**Searching crystals of two elements for a target minimum optical phonon frequency**

Here the question is which of 12 crystals of two elements gives a minimum optical phonon frequency of 325 cm⁻¹. A deviation of 10 cm⁻¹ is allowed. The minimum optical phonon frequency is calculated candidate by candidate, using PET-OMat-S in UPET.

For each candidate, the bulk modulus has already been calculated. The values are collected below.

```
candidate    structure  bulk modulus (GPa)
Hf3Ga2          P4/mbm                 122
PtRu5            P-6m2                 284
GeC               R-3m                 124
Mn5Co9            P3m1                  71
TiTa6              R-3                 176
MoB4              Immm                 248
Fe5Ni             Cmmm                 146
OsO3         ReO3 type                 226
ZrMo2      cubic Laves                 183
Co6Ru             C2/m                 155
Co7W             Fm-3m                 187
LaSm              R-3m                  27
```

Among crystals of two elements, a higher bulk modulus mostly goes with a higher minimum optical phonon frequency. Earlier results show this. We use it to pick the next candidate.

GeC is calculated first. The result is 128 cm⁻¹.

That is too low. So the next crystal should have a higher bulk modulus. The choice is MoB4, with a bulk modulus of 248 GPa. It gives 392 cm⁻¹.

Draw a straight line through the last two results. It reaches the target near a bulk modulus of 217 GPa. The closest remaining candidate is OsO3, with 226 GPa. Its result is 321 cm⁻¹.

This crystal meets the target of 325 cm⁻¹. The search is complete.